## Determination of the strain along [010] under uniaxial stress at which SnSe (Pnma) attains a specified volume per atom

At which strain along [010] under uniaxial stress does the volume per atom of SnSe (Pnma) come to 27.51 Å³, to within 0.01 Å³? This is answered here by rev-vdW-DF2 calculations using Quantum ESPRESSO. The available settings are restricted to 0, +0.75, +1.5 and +2.25 %.

The first run, at 0 %, gives 27.38 Å³. A value that is too low has been obtained up to this point. Given that stretching a crystal usually gives it more volume, the next run is made at +1.5 %. The result is 27.47 Å³. A straight line through the last two runs reaches the target at about +2.17 %. The nearest available setting, +2.25 %, gives 27.51 Å³. The tolerance is met, and no further runs are needed. In all, three runs were made.